Search for a target electron affinity among films that contain sulfur

This section looks for an electron affinity of 3.016 eV, to within 0.050 eV, among 12 films that contain sulfur. The electron affinity of each candidate is computed separately with PBE in GPAW.

The table below lists the mean nearest-neighbour distance of each candidate from earlier calculations.

\begin{tabular}{lrrr}
\hline
candidate & crystal structure & film & mean nearest-neighbour distance (Å) \\
\hline
Pb3TeSeS(010) & Imm2 & 6.3 Å & 2.8432 \\
AgGaS2(110) & I-42d & 8.2 Å & 2.3331 \\
BaAg2S2(11-20) & P-3m1 & 4.4 Å & 2.5934 \\
Cd2SeS(11-20) & P3m1 & 8.6 Å & 2.5393 \\
NaS(10-10) & P-62m & 17.7 Å & 2.4924 \\
SnS(010) & Pnma & 8.1 Å & 2.5611 \\
Hg2SeS(11-20) & P3m1 & 4.3 Å & 2.5142 \\
Pb2SeS(110) & P4/mmm & 6.1 Å & 2.7407 \\
Ga2CS(11-20) & R3m & 3.5 Å & 2.0367 \\
BiS2(001) & C2/m & 4.4 Å & 2.4044 \\
Hf3As2S3(10-10) & P-62m & 6.2 Å & 2.4499 \\
GaCuSeS(11-20) & P3m1 & 5.9 Å & 2.3386 \\
\hline
\end{tabular}

Earlier results for films that contain sulfur show that those with a larger mean nearest-neighbour distance mostly have a smaller electron affinity. This trend guides the choice of candidates. A first calculation for AgGaS2(110) gives 4.378 eV. This is too high, so a crystal with a larger mean nearest-neighbour distance is next: Pb2SeS(110), with a mean nearest-neighbour distance of 2.7407 Å. It gives 3.015 eV. This crystal satisfies the tolerance and is the one looked for, and the search concludes after two runs.